### Searching films that contain sodium for a target surface energy

Task: among 15 films that contain sodium, find one with a surface energy of 0.769 J/m², within 0.050 J/m². I compute one candidate at a time, using PBEsol in the unnamed plane-wave code. Known mean nearest-neighbour distances of the candidates, from earlier calculations:

```json
[
  {"candidate": "Na2MnCl4(010)", "crystal structure": "Pbam", "film": "5.9 Å", "mean nearest-neighbour distance (Å)": 2.523},
  {"candidate": "NaPN2(110)", "crystal structure": "I-42d", "film": "10.5 Å", "mean nearest-neighbour distance (Å)": 1.804},
  {"candidate": "Na3I2Br(11-20)", "crystal structure": "P-6m2", "film": "6.5 Å", "mean nearest-neighbour distance (Å)": 2.953},
  {"candidate": "BaNaP(10-10)", "crystal structure": "P-62m", "film": "20.4 Å", "mean nearest-neighbour distance (Å)": 3.038},
  {"candidate": "NaAuPb(110)", "crystal structure": "Fmmm", "film": "7.3 Å", "mean nearest-neighbour distance (Å)": 2.944},
  {"candidate": "ThNa2F6(10-10)", "crystal structure": "P-62m", "film": "20.7 Å", "mean nearest-neighbour distance (Å)": 2.264},
  {"candidate": "NaCrSe2(11-20)", "crystal structure": "R-3m", "film": "5.6 Å", "mean nearest-neighbour distance (Å)": 2.557},
  {"candidate": "NaBiS2(11-20)", "crystal structure": "R-3m", "film": "8.1 Å", "mean nearest-neighbour distance (Å)": 2.621},
  {"candidate": "K2NaAlF6(110)", "crystal structure": "Fm-3m", "film": "5.7 Å", "mean nearest-neighbour distance (Å)": 2.006},
  {"candidate": "Na2Be2O3(001)", "crystal structure": "P2_1/c", "film": "12.3 Å", "mean nearest-neighbour distance (Å)": 1.784},
  {"candidate": "NaPb3(111)", "crystal structure": "Cu3Au type", "film": "14.0 Å", "mean nearest-neighbour distance (Å)": 3.350},
  {"candidate": "Na3Ag2Cl5(010)", "crystal structure": "Immm", "film": "8.3 Å", "mean nearest-neighbour distance (Å)": 2.715},
  {"candidate": "NaNbO3(11-20)", "crystal structure": "R3c", "film": "5.5 Å", "mean nearest-neighbour distance (Å)": 1.969},
  {"candidate": "NaCdSb(010)", "crystal structure": "Pnma", "film": "9.4 Å", "mean nearest-neighbour distance (Å)": 2.923},
  {"candidate": "NaAlO2(11-20)", "crystal structure": "R-3m", "film": "4.3 Å", "mean nearest-neighbour distance (Å)": 1.947}
]
```

Among films that contain sodium, a larger mean nearest-neighbour distance has mostly gone with a lower surface energy in earlier results. This guides my choice.

NaPN2(110) comes first. It gives 1.537 J/m². Too high. Moving to a larger mean nearest-neighbour distance, the next choice is NaBiS2(11-20) (2.621 Å), which yields 0.453 J/m². A linear estimate gives a mean nearest-neighbour distance of about 2.383 Å. Among the remaining candidates, ThNa2F6(10-10) is closest with 2.264 Å. It gives 0.253 J/m². ThNa2F6(10-10) went the wrong way, contrary to the rule of thumb. The mean nearest-neighbour distance does not decide everything. The search goes on. Being below the target, the result points to a smaller mean nearest-neighbour distance. For NaAlO2(11-20) (mean nearest-neighbour distance 1.947 Å), the calculation gave 1.703 J/m². A straight line through the last two results puts the target at a mean nearest-neighbour distance of about 2.151 Å. Of those left, K2NaAlF6(110) comes nearest, at 2.006 Å. It gives 0.488 J/m². Too low a result was obtained, and the next candidate, NaNbO3(11-20), was picked for its smaller mean nearest-neighbour distance of 1.969 Å. Its result is 0.761 J/m². So this is the one, and I stop here.